Among 10 crystals that contain gallium, a crystal with a band gap of 5.360 eV, within 0.100 eV, was sought. Candidates were calculated one after another with PBE0@PBE in GPAW. These calculations were based on structures that had earlier been relaxed with PBEsol. The following table lists the known mean atomic mass of each candidate.

\begin{tabular}{lrr}
\hline
candidate & structure & mean atomic mass (u) \\
\hline
GaInB2N4 & Amm2 & 32.8 \\
AlGa2InP4 & I-42m & 50.6 \\
Al2Ga3Bi3O12 & R3 & 54.1 \\
Ga4SnO8 & C2/m & 40.4 \\
Al3Ga2InN6 & Cm & 34.9 \\
AlGa2As3 & Cm & 65.2 \\
Al7GaN8 & Cm & 23.2 \\
GaAlN2 & I4\_1/amd & 31.2 \\
Al2GaInO6 & R3 & 33.5 \\
Ga3P2N & I-4m2 & 47.5 \\
\hline
\end{tabular}

In selecting candidates, I relied on the trend found earlier for crystals that contain gallium: those with a higher mean atomic mass mostly showed a smaller band gap.

The search began with Ga3P2N, which gave 1.754 eV. Since the result was too low, the next candidate was chosen with a lower mean atomic mass. This was Al7GaN8 (23.2 u), which gave 5.828 eV. Since the result was too high, the next candidate was chosen with a higher mean atomic mass. This was GaAlN2 (31.2 u), which gave 4.073 eV. No candidate was found to meet the requirement. From the computed values and the search rule, the mean atomic mass of the wanted crystal was expected to lie between 23.2 u and 31.2 u. None of the candidates not yet calculated fell there. The best result remained 5.828 eV, obtained for Al7GaN8, after three runs in total.